At what biaxial strain in the (100) plane does the volume per atom of InAg2 (Pmm2) reach 20.47 Å³, within 0.03 Å³? Calculations with PBE in VASP answer this. Only -1.2, 0, +1.2 and +2.4 % are open to calculation.

At 0 %, the result is 20.21 Å³.

So far the result is too low. We know that stretching a crystal usually gives it more volume. That points to +2.4 %, which gives 20.67 Å³.

A linear estimate from the last two points gives about +1.4 %. We run the closest available setting, +1.2 %, and get 20.47 Å³.

The target is 20.47 Å³, and this result lies within the tolerance. We stop here.